## Selecting from crystals of space group Pmn2_1 by their minimum direct gaps

Calculations with PBE, carried out in VASP 6.6.1 for one candidate after another, are used to find which of 9 crystals of space group Pmn2_1 has a minimum direct gap of 4.3 eV within 0.1 eV. Already available for all candidates is the mean atomic mass, listed in the following table.

| candidate | mean atomic mass (u) |
|---|---|
| ZrSnO4 | 45.66 |
| Ga2PCl | 51.47 |
| Li3AsO4 | 19.97 |
| SrMgF4 | 31.32 |
| Cd2SeS | 83.96 |
| Al2PCl | 30.10 |
| Sc2ZrPbO6 | 48.43 |
| TiSiO4 | 23.32 |
| In2PCl | 74.02 |

Earlier results for crystals of space group Pmn2_1 show that those with a higher mean atomic mass mostly have a smaller minimum direct gap. This trend guides the choice of candidates.

The first candidate is Ga2PCl, whose minimum direct gap comes out at 0.6 eV. With the last value too low, TiSiO4 is taken next, as its mean atomic mass (23.32 u) is lower. The calculation yields 1.6 eV. Below the target as it is, this result calls for a crystal with a lower mean atomic mass. The choice falls on Li3AsO4, with 19.97 u, which gives 4.3 eV. The crystal sought is therefore this one, found within the tolerance of the target after three runs.